The question is which of these 9 crystals of space group Imm2 has a volume per atom of 34.56 Å³, within 0.80 Å³. The volume per atom is calculated with PBEsol in VASP, one candidate at a time. The table below gives the known mean atomic mass of each candidate.

| candidate | mean atomic mass (u) |
|---|---|
| Nb2CO | 53.5 |
| Cd2HgTe3 | 134.7 |
| Al3AsN2 | 30.6 |
| Cs5RbO6 | 70.5 |
| Cu2SiSeS2 | 49.7 |
| SnPb2TeSe2 | 136.4 |
| LaSc3InN5 | 45.9 |
| Cd3Te2S | 104.1 |
| Mg2Hg3Te4Se | 124.0 |

The choice follows a trend seen in earlier results for crystals of space group Imm2: those with a higher mean atomic mass mostly have a larger volume per atom as well. The search begins with Cd3Te2S, which gives 30.76 Å³. To bring the value up, the next candidate has a higher mean atomic mass: Cd2HgTe3 (134.7 u). The result is 34.34 Å³. This is close enough to 34.56 Å³, and the search ends here after two runs.